My aim was to find a crystal among 10 films that contain lutetium with an ionisation energy of 7.5 eV, allowing a deviation of 0.1 eV. Each candidate was calculated separately with PBEsol in VASP.

Earlier calculations give the band gap for every candidate. I list them below.

```
candidate,crystal structure,film,band gap (eV)
NaLuS2(11-20),R-3m,7.7 Å,2.5
Lu2S3(0001),R-3c,9.0 Å,2.3
LuPO4(110),I4_1/amd,9.6 Å,4.7
LaLuY2O6(010),Cm,5.5 Å,2.5
CsLuS2(11-20),P6_3/mmc,9.9 Å,2.1
LuF3(0001),P-3c1,10.3 Å,7.0
LuCuS2(11-20),P3m1,3.8 Å,2.0
LuVO4(001),I4_1/a,5.5 Å,3.0
LuInO3(10-11),R-3,9.2 Å,1.7
LaLuO3(11-20),P3m1,7.5 Å,2.8
```

My choice was guided by a trend in earlier results for films that contain lutetium: those with a larger band gap mostly also have a higher ionisation energy.

I began the search with LaLuO3(11-20) and obtained 4.2 eV. To bring the result up, I went to LuF3(0001), which has a larger band gap (7.0 eV). Its result was 8.9 eV. Because the result was too high, I looked for a smaller band gap and chose LuPO4(110) at 4.7 eV. I got 7.6 eV. That meets the target of 7.5 eV within the tolerance, so this is the crystal I wanted, found after three runs.